**Searching crystals of space group Pm for a crystal with a wanted band gap**

Using VASP 6.6.1 with LAK, we calculate the band gap of 9 crystals of space group Pm, one at a time, until one reaches 1.225 eV within 0.050 eV. Before the calculations, the structures were relaxed using r2SCAN+rVV10.

We list the known mean atomic mass for each candidate here.

| candidate | mean atomic mass (u) |
|---|---|
| WMoO6 | 46.97 |
| WMo3Se3S5 | 72.41 |
| WMo3Te3Se3S2 | 96.29 |
| Ge2Sn2Se3S | 81.46 |
| WMo3TeSe3S4 | 80.37 |
| WMo3Te4Se3S | 104.26 |
| PtReTe2Se2 | 132.41 |
| WMo3Te5Se3 | 112.22 |
| ReSnTe2Se2 | 119.68 |

In earlier results for crystals of space group Pm, candidates with a higher mean atomic mass were mostly those with a smaller band gap. This informs which one we try next. The first candidate is PtReTe2Se2, with a band gap of 0.000 eV. The result is below the target. Next is Ge2Sn2Se3S, with a lower mean atomic mass of 81.46 u, giving 1.245 eV. With this result the crystal meets the target of 1.225 eV, and we stop after two runs.